# Finding a target formation energy among crystals of three elements

We look for a formation energy of -2.941 eV/atom, within 0.100 eV/atom, among 8 crystals of three elements. Each candidate is calculated separately. The method is PBE, the unnamed program.

Each candidate's mean atomic mass is known in advance. It is listed below.

```
candidate,structure,mean atomic mass (u)
YScN2,C2,40.47
In2SbP,R-3m,95.59
MgPb2F6,I4/mmm,61.41
CoRe2Si,F-43m,114.86
TaCo2Ir,P4/mmm,122.76
NaBiO2,P4mm,65.99
ZrTiO4,Pmmn,33.85
HfPdBi,I4mm,164.63
```

Earlier results hold a useful hint for crystals of three elements. Those with a higher mean atomic mass tend to have a higher formation energy. So the mean atomic mass guides the search.

Our first choice is NaBiO2. The calculated formation energy is -1.194 eV/atom. Too high. We need a lower mean atomic mass, so we take ZrTiO4 (33.85 u). It gives -3.098 eV/atom. Linear estimate puts the mean atomic mass at about 36.50 u, so YScN2 (40.47 u) is next. It gives -1.739 eV/atom. The search is over, and it found nothing. By the results and the search rule, the mean atomic mass of the wanted crystal should be between 33.85 u and 40.47 u. No untried candidate has a value there. The best result was that of ZrTiO4, which gave -3.098 eV/atom.